### Tuning the volume per atom of Mg3ZnSeS3 (Pmm2) by biaxial strain in the (001) plane

Using SIESTA with WC, we searched for the biaxial strain in the (001) plane that brought the volume per atom of Mg3ZnSeS3 (Pmm2) to 22.35 Å³, within a tolerance of 0.02 Å³. Only the settings -3, -2, -1 and 0 % were available for the calculations.

The starting point was 0 %, with a result of 22.83 Å³.

Because stretching a crystal usually gives it more volume and the last result was too high, the search proceeded to -1 %. This run gave 22.69 Å³.

Drawing a straight line through the last two points gave an estimate of about -3.4 %. The nearest available setting was -3 %, which gave 22.36 Å³.

This met the target of 22.35 Å³ within the tolerance, completing the search after three runs.